### The band gap of sheets that contain selenium: a search for a target value

Out of 9 sheets that contain selenium, we look for a crystal whose band gap comes to 0.736 eV, allowing 0.040 eV. Its band gap is computed candidate by candidate with PBE+D4 in CP2K.

Before the search begins, it helps to recall the mean nearest-neighbour distance of each candidate, which earlier calculations have already provided. These values are given in the following table.

| candidate | form | mean nearest-neighbour distance (Å) |
|---|---|---|
| Bi2Se3 | turned 180°, Se over Se | 2.9105 |
| In4TeSe2S | single layer | 2.6490 |
| Bi4Te2Se3S | 2 layers | 2.9378 |
| Bi2Sb2Te3Se3 | single layer | 2.9235 |
| Bi2Te2Se | 2 layers | 3.0560 |
| InBi2SbSe6 | single layer | 2.8050 |
| GaAgSeS | single layer | 2.4615 |
| Al4TeSe2S | single layer | 2.4354 |
| Ga4TeSe2S | single layer | 2.4525 |

For sheets that contain selenium, earlier results suggest that the mean nearest-neighbour distance and the band gap tend to move in opposite directions: a larger mean nearest-neighbour distance mostly comes with a smaller band gap. This guides the choice of candidates.

Our first calculation is for Al4TeSe2S, and it returns a band gap of 1.547 eV.

Since the value lies above the target, we turn to a crystal with a larger mean nearest-neighbour distance, namely InBi2SbSe6 with 2.8050 Å, and obtain 0.758 eV.

This is within the tolerance around the target of 0.736 eV, so the crystal sought has been found.